# Finding the biaxial strain in the (010) plane that gives CdTiO3 (Pna2_1) a chosen mean nearest-neighbour distance

The aim is to set the biaxial strain in the (010) plane so that CdTiO3 (Pna2_1) reaches a mean nearest-neighbour distance of 1.985 Å, to within 0.001 Å. Calculations with PBEsol in VASP 6.6.1 are used for this. Calculations can be run at -2.25, -1.5, -0.75 and 0 %, and at no other setting.

The first run is at -1.5 %. It gives 1.995 Å. The value is above the target. To find out which way to move, we add a run at -2.25 %. This gives 2.000 Å.

A linear estimate from the last two points puts the target near 0.00 %. We run at 0 %, the closest setting on offer, and get 1.974 Å. A straight line through the last two runs reaches the target at about -0.95 %. The nearest setting available is -0.75 %. It gives 1.985 Å. That lies within the tolerance. The search is complete after four runs.